### Candidates for a given surface energy from films that contain fluorine

The goal is to find, among 13 films that contain fluorine, a crystal with a surface energy of 0.16 J/m². A deviation of 0.02 J/m² is accepted. The surface energy of each candidate is computed separately with SevenNet-l3i5 in SevenNet.

The candidates and their mean nearest-neighbour distances, known from earlier calculations, are shown in the table below.

| candidate | crystal structure | film | mean nearest-neighbour distance (Å) |
|---|---|---|---|
| CaClF(11-20) | P6_3/mmc | 5.9 Å | 2.39 |
| CrCuF4(100) | Cmmm | 13.5 Å | 1.98 |
| PbClF(11-20) | P6_3/mmc | 6.4 Å | 2.51 |
| BaCa2F6(10-10) | P-3m1 | 10.5 Å | 2.32 |
| Pb2ClOF(110) | Cmme | 10.6 Å | 2.41 |
| ZnPbPF(100) | P4/nmm | 7.9 Å | 2.34 |
| KCaCO3F(11-20) | P-6m2 | 5.2 Å | 1.80 |
| VF2(001) | rutile | 8.2 Å | 2.07 |
| KYF4(11-20) | R-3m | 4.0 Å | 2.24 |
| RbF(001) | rock salt | 8.6 Å | 2.84 |
| SrZnAsF(100) | P4/nmm | 4.1 Å | 2.45 |
| ZrSiN2F2(010) | Fdd2 | 9.8 Å | 1.75 |
| Cd2SnF6(100) | I4/mmm | 5.9 Å | 2.32 |

For films that contain fluorine, earlier results link the mean nearest-neighbour distance and the surface energy. Where the mean nearest-neighbour distance is larger, the surface energy is mostly lower. This guides the selection.

Candidate one is PbClF(11-20). Its calculated surface energy is 0.28 J/m².

Too high, so we move to a larger mean nearest-neighbour distance. The candidate is RbF(001), at 2.84 Å. The calculation yields 0.17 J/m².

This crystal fulfils the target of 0.16 J/m². The search is complete.